We have 11 crystals of space group Cm to choose from. We want one with a maximum zone-centre phonon frequency without LO shift of 312.17 cm⁻¹, give or take 20.00 cm⁻¹. Each candidate is calculated in turn with PET-OMat-S in UPET 0.3.1. We already know the bulk modulus of each candidate from earlier calculations:

| candidate | bulk modulus (GPa) |
|---|---|
| MgZnCd2Se4 | 46 |
| Si4Ge5Pb | 61 |
| AlIn6Sb7 | 41 |
| Si2GeSn5 | 44 |
| YSc4Al2N7 | 150 |
| TiWSnTe6 | 16 |
| MgCu5S6 | 75 |
| Al2GaIn2P5 | 71 |
| AlWMo2N4 | 85 |
| AlIn4As5 | 51 |
| FeCo3Ni | 170 |

Earlier results give us a rule of thumb for crystals of space group Cm. When the bulk modulus is higher, the maximum zone-centre phonon frequency without LO shift is mostly higher too. This guides which candidate we try. First candidate: TiWSnTe6. Its maximum zone-centre phonon frequency without LO shift is 257.37 cm⁻¹. This is too low, so we go to a crystal with a higher bulk modulus. That is AlIn6Sb7, with 41 GPa. Its result is 280.71 cm⁻¹. A straight line through the last two results puts the target at a bulk modulus of about 75 GPa. Of the crystals left, MgCu5S6 comes nearest, at 75 GPa. It gives 349.43 cm⁻¹. From the last two results, a straight line points to a bulk modulus of roughly 57 GPa. We take Si4Ge5Pb, with 61 GPa, as the closest. It gives 445.00 cm⁻¹. The rule of thumb fails for Si4Ge5Pb. Its result is further from the target. Other things matter besides the bulk modulus. We go on. We are above the target. So we look for a lower bulk modulus. Si2GeSn5, at 44 GPa, gives 314.08 cm⁻¹. This is the crystal we were looking for.